Biaxial strain in the (11-20) plane as a control on the volume per atom of AlN (wurtzite)

For AlN (wurtzite), the question is which biaxial strain in the (11-20) plane yields a volume per atom of 10.84 Å³ within 0.02 Å³. Calculations with PBEsol, carried out in Quantum ESPRESSO, provide the answer. Calculations are available only at the following settings: 0, +0.8, +1.6 and +2.4 %.

We begin at 0 %, where the calculation yields 10.48 Å³. The current value is too low, and the physics offers a clear guide here: stretching a crystal usually gives it more volume. Following this, the search turns to +0.8 %, where the value is 10.60 Å³. Fitting a straight line to the last two results gives an estimate of about +2.40 %. The nearest available choice is +2.4 %, where the calculation returns 10.84 Å³. This meets the target of 10.84 Å³ within the tolerance, which concludes the search after three runs.